Selection among crystals that contain tellurium by degree of spin polarisation near the Fermi level

This section searches 11 crystals that contain tellurium for a degree of spin polarisation near the Fermi level of 101 % within 4 %, calculating one candidate at a time with LDA in SIESTA.

For each candidate, the table below gives the volume per atom obtained in previous calculations.

```
candidate	volume per atom (Å³)
NbVTeS3 (P3m1)	19.07
FePdTe2Se2 (P2/m)	20.91
RbMnTe2 (I-4m2)	31.38
VTe2 (CdI2 type)	23.52
NbCrTe4 (P2/m)	24.83
VCrTe4 (P2/m)	24.05
MnCr3Te4 (P2/m)	20.35
CrCdTe2 (R3m)	30.67
Cr2TeSe (P4mm)	19.15
VSbTe4 (P-6m2)	26.27
Fe2TeSe (P4mm)	18.28
```

The selection relies on a trend found earlier for crystals that contain tellurium: a larger volume per atom mostly accompanies a higher degree of spin polarisation near the Fermi level.

The search begins with NbCrTe4. Its degree of spin polarisation near the Fermi level is 4 %. This is too low, so a crystal with a larger volume per atom is taken next: CrCdTe2, with a volume per atom of 30.67 Å³. It gives 100 %. With 100 %, CrCdTe2 satisfies the target, and the search is complete after two runs.